The aim is to find, among 17 films that contain boron, one with a density of states near the Fermi level of 0.28 states/eV per atom, within a tolerance of 0.03 states/eV per atom. The calculations use PBEsol in VASP 6.6.1 and are done one candidate at a time.

For each candidate, the mean nearest-neighbour distance from earlier calculations is as follows.

| candidate | crystal structure | film | mean nearest-neighbour distance (Å) |
|---|---|---|---|
| AlBPN(010) | Cm | 4.6 Å | 1.694 |
| CoNi3B2(110) | Fmm2 | 3.6 Å | 1.938 |
| CrB2(11-20) | P6/mmm | 5.9 Å | 1.863 |
| CoNiMoB4(001) | – | 12 Å, Ni at the surface | 1.920 |
| CoNiB2(100) | Pmn2_1 | 5.9 Å | 1.910 |
| HfTaB2(110) | P4/mmm | 4.7 Å | 2.276 |
| AlFe2B2(100) | Cmmm | 8.7 Å | 1.972 |
| FeB(001) | Pnma | 5.9 Å | 1.889 |
| WMoB2(100) | I-4m2 | 6.2 Å | 2.042 |
| AlBSbN(11-20) | R3m | 8.5 Å | 1.785 |
| FeNiB(110) | Fmmm | 7.1 Å | 2.030 |
| FeNi3B2(110) | Fmm2 | 5.4 Å | 2.017 |
| CoB4(010) | Pnnm | 10.6 Å | 1.757 |
| Co10B3C2(101) | – | 8 Å, C at the surface | 1.993 |
| Al3B2N5(001) | – | 10 Å, B at the surface | 1.784 |
| NbSi2B(11-20) | R3m | 4.7 Å | 2.184 |
| Fe3B10P2(010) | – | 8 Å, P at the surface | 1.784 |

Among films that contain boron, a larger mean nearest-neighbour distance has mostly gone with a higher density of states near the Fermi level in earlier results. We use this to pick the next candidate. We start with Fe3B10P2(010). Its density of states near the Fermi level is 0.39 states/eV per atom. The result lies above the target, so the search moves to a smaller mean nearest-neighbour distance. CoB4(010), at 1.757 Å, gives 0.39 states/eV per atom. Since the result exceeds the target, the next choice is AlBPN(010), whose mean nearest-neighbour distance of 1.694 Å is smaller. It yields 0.30 states/eV per atom. So this is the crystal that was looked for, and no further candidates need to be checked.